The task is to find, among 9 crystals that contain tantalum, a crystal whose density of states near the Fermi level is 0.302 states/eV per atom within 0.020 states/eV per atom. Each candidate is calculated in turn with PBEsol, using CP2K 2026.2. The crystal structures had been relaxed with r2SCAN before these calculations. The following table gives the known mean atomic mass for every candidate.

| candidate | mean atomic mass (u) |
|---|---|
| TaNbW2C4 (P2/m) | 86 |
| TaC (zinc blende) | 96 |
| TaNb4CN4 (P3m1) | 62 |
| Ti2TaMo3 (P4/mmm) | 94 |
| TaNb3N4 (C2/m) | 64 |
| TaAl3Ru2 (P4mm) | 77 |
| Ta2Al5Ru (P4/mmm) | 75 |
| TaNb2AlW4 (P4/mmm) | 141 |
| TaCoIrRu (Pmmm) | 133 |

Guide for the search: in earlier results for crystals that contain tantalum, a higher mean atomic mass mostly came with a higher density of states near the Fermi level.

The calculation for TaNbW2C4, the first candidate, gives 0.401 states/eV per atom. Above the target: the next choice is TaAl3Ru2, with a lower mean atomic mass of 77 u, giving 0.354 states/eV per atom. Linear estimate for the mean atomic mass: about 67 u. The nearest remaining candidate, TaNb3N4 at 64 u, gives 0.387 states/eV per atom. For TaNb3N4, the result lies further from the target than before. This shows that the mean atomic mass does not determine everything. Since the result exceeds the target, TaNb4CN4 follows, with a lower mean atomic mass of 62 u, and yields 0.303 states/eV per atom. With 0.303 states/eV per atom, TaNb4CN4 meets the target after four runs.